In this protocol the pressure is varied until the density of FeF2 (rutile), calculated with r2SCAN in the unnamed plane-wave code, matches 4.763 g/cm³ within 0.030 g/cm³. Runs are available at 0, 5, 10 and 15 GPa and at no other setting.

Starting at 0 GPa, we obtain 4.326 g/cm³. As the current result is too low and pressure raises the density, the search continues on the side this indicates, with 5 GPa. That run gives 4.510 g/cm³. Drawing a straight line through the two most recent results, we estimate that the target is reached near 11.9 GPa. We therefore run at 10 GPa, the closest available setting, and obtain 4.672 g/cm³. A linear estimate based on the two latest runs puts the target near 12.8 GPa. Running at 15 GPa, the nearest available setting, we obtain 4.819 g/cm³. Since 10 GPa and 15 GPa are adjacent settings whose results bracket the target of 4.763 g/cm³, and neither result falls within the tolerance, the search closes without success. The best available choice is 15 GPa, at 4.819 g/cm³, and the straight line joining the two results meets the target at about 13.1 GPa.